This search covers 16 films that contain oxygen. It seeks an ionisation energy of 5.0 eV (tolerance 0.1 eV) and calculates it with LDA in VASP for one candidate at a time. Structural relaxation used a different method, HSE06. The table lists the band gap of every candidate, taken from earlier calculations.

| candidate | crystal structure | film | band gap (eV) |
|---|---|---|---|
| HfO2(100) | P2_1/c | 15.1 Å | 3.6 |
| SrW2O6(010) | C2/m | 17.6 Å | 1.3 |
| Ca2Ge3O8(110) | C2/m | 10.3 Å | 3.1 |
| AlCuO2(10-10) | P6_3/mmc | 12.3 Å | 1.5 |
| SrO2(100) | Cmcm | 12.9 Å | 2.4 |
| ZnMoO4(110) | P2/c | 7.2 Å | 2.7 |
| CaSnO3(10-11) | R-3 | 13.6 Å | 2.1 |
| SrTa2O6(10-11) | P-31m | 10.4 Å | 4.3 |
| ZrGe2O6(10-11) | P-31m | 12.4 Å | 3.2 |
| Ga2O3(010) | Pbcn | 5.0 Å | 1.3 |
| Bi2SO2(001) | Pnnm | 9.5 Å | 0.4 |
| ZrO2(110) | P2_1/c | 10.9 Å | 3.7 |
| Zn2GaNO2(100) | Cmc2_1 | 9.6 Å | 1.4 |
| GaBiTeO6(11-20) | P312 | 10.4 Å | 2.2 |
| TaGaO4(010) | P2/c | 16.7 Å | 3.2 |
| ZnGeO3(100) | Pnma | 10.1 Å | 1.6 |

Among films that contain oxygen, a larger band gap has mostly gone with a higher ionisation energy in earlier results, and the choice follows this.

For Zn2GaNO2(100), the first candidate, the result is 5.9 eV. Above the target. A smaller band gap is tried with SrW2O6(010) (1.3 eV), which gives 6.3 eV. The result for SrW2O6(010) moved away from the target, against the rule of thumb. Band gap is not all that counts. The search goes on. Since the target has been exceeded, Bi2SO2(001) is chosen for its smaller band gap of 0.4 eV, and it gives 5.0 eV. That matches the target of 5.0 eV, so this is the crystal sought. The search ends after three runs.